A crystal with a band gap of 4.756 eV within 0.200 eV is sought among 12 crystals of space group P4mm that contain chlorine. The calculations, performed one candidate at a time, employ PBEsol in VASP. For each candidate, the volume per atom has been determined in earlier calculations. These values are collected below.

| candidate | volume per atom (Å³) |
|---|---|
| RbInBrCl | 29.6 |
| Hf2Si2PCl | 16.5 |
| Ba2BrClF2 | 23.5 |
| CsSrBrCl2 | 37.8 |
| NaInBrCl | 25.4 |
| CsTlICl | 44.3 |
| InTlBrCl | 27.9 |
| EuSnCl2O2 | 17.1 |
| KInBrCl | 28.1 |
| Ce2AsICl2 | 24.8 |
| BaZrCl2O2 | 18.7 |
| BaHfCl2O2 | 18.7 |

As earlier results for crystals of space group P4mm that contain chlorine show, candidates whose volume per atom is larger usually have a band gap that is larger as well. The search is steered by this trend.

Calculation of the band gap of NaInBrCl, the first candidate, gives 2.039 eV.

The result being too low, the search proceeds to CsSrBrCl2, whose volume per atom of 37.8 Å³ is larger. It returns 4.664 eV.

This crystal is therefore the one sought, and the search ends after two runs.